# Determination of the biaxial strain in its plane at which GaIn3Se3S (single layer) attains a specified mean nearest-neighbour distance

At which biaxial strain in its plane does the mean nearest-neighbour distance of GaIn3Se3S (single layer) come to 2.587 Å, to within 0.002 Å? This is answered here by SevenNet-0 calculations using SevenNet 0.13.0. No settings other than -2.4, -1.2, 0, +1.2 and +2.4 % are available for runs.

The search is begun at 0 %, where 2.564 Å is found. A value that is too low has been obtained up to this point. Given that stretching a crystal usually moves its atoms apart, the next run is made at +1.2 %. The result is 2.575 Å. A straight line through the last two runs reaches the target at about +2.5 %. The nearest available setting, +2.4 %, gives 2.587 Å. The tolerance is met, and no further runs are needed. In all, three runs were made.